# Finding the biaxial strain in the (001) plane that gives AlCd2AgS4 (Pmn2_1) a chosen density

This part searches for a value of the biaxial strain in the (001) plane that brings the density of AlCd2AgS4 (Pmn2_1) to 4.317 g/cm³. Results within 0.007 g/cm³ count as a match. The method is PBEsol, and the program is VASP. The calculations can only be done at 0, +1, +2 and +3 %.

At 0 %, the first run gives 4.460 g/cm³. So far the result is too high. Since stretching a crystal usually lowers its density, the next setting should be +2 %. The run with +2 % gives 4.364 g/cm³. The last two runs define a straight line. This line reaches the target at roughly +3.0 %. The run at the nearest setting, +3 %, gives 4.317 g/cm³. At +3 %, the value is 4.317 g/cm³. This counts as a match for 4.317 g/cm³. In total, three runs were made.